### Finding a wanted effective hole mass among crystals of space group I-4

I have 13 crystals of space group I-4 to choose from and want one with an effective hole mass of 0.73 mₑ, within 0.06 mₑ. The effective hole mass is calculated with r2SCAN in GPAW 26.7.0, candidate by candidate. Earlier calculations give the minimum direct gap of each candidate, listed in the table below.

| candidate | minimum direct gap (eV) |
|---|---|
| Si4Ge5Sn | 1.471 |
| Mg4HgTe5 | 2.235 |
| Zn4HgTe5 | 1.301 |
| AlInCu2Te4 | 0.950 |
| WPb2TeO8 | 3.034 |
| Be4HgTe5 | 2.603 |
| NaLaZrHfO6 | 4.437 |
| Li2HgI4 | 2.526 |
| AlGaAg2S4 | 1.986 |
| Li2ZnSnS4 | 2.705 |
| Cd5Te4Se | 1.087 |
| ZnBeSn2As4 | 0.796 |
| VBO4 | 3.321 |

Among crystals of space group I-4, a larger minimum direct gap mostly goes with a larger effective hole mass, as earlier results show. This tells me which candidate to try.

The first candidate is Zn4HgTe5. Its effective hole mass comes out as 0.20 mₑ. Since the value is too low, I choose a crystal with a larger minimum direct gap, namely Mg4HgTe5 at 2.235 eV. Its result is 0.41 mₑ. The linear estimate from the last two results is a minimum direct gap of about 3.658 eV. Among the remaining crystals, VBO4 with 3.321 eV is nearest, and its result is 2.61 mₑ. A straight line through the last two results puts the target at a minimum direct gap of about 2.393 eV. Of the crystals left, Li2HgI4 comes nearest, with 2.526 eV, and it gives 0.76 mₑ. So this is the crystal the search was after, and I stop here.